**Finding the share of Si replaced by Ge that gives ZrHfSi2O8 (I-4m2) the wanted density**

Here the target is a density of 5.6 g/cm³ for ZrHfSi2O8 (I-4m2), within 0.1 g/cm³, and the quantity we vary is the share of Si replaced by Ge. Calculations are done with SevenNet-0 in SevenNet 0.13.0. Keep in mind that calculations are available only at 0, 25, 50, 75 and 100 %, so the answer has to be one of these settings.

The calculation at 25 % comes out at 5.8 g/cm³.

Too high. To learn which direction helps, we make a second run at 0 % and obtain 5.6 g/cm³.

This meets the target of 5.6 g/cm³ within the tolerance, so no further runs are needed.